Target: a band gap of 3.2 eV for Ga2O3 (C2/m), within 0.1 eV. The setting varied is biaxial strain in the (010) plane, and the band gap is calculated with r2SCAN+D3(BJ)-ATM using the unnamed code. Relaxation of the crystal structures had been carried out with r2SCAN beforehand. Only the following settings can be checked: -1.5, 0, +1.5 and +3 %.

Run 1 was made at 0 % and gave 3.0 eV. The result falls short of the target, and a single run cannot tell which way to move. At -1.5 %, the second run gives 3.2 eV. That is within tolerance of the target, so the search stops here.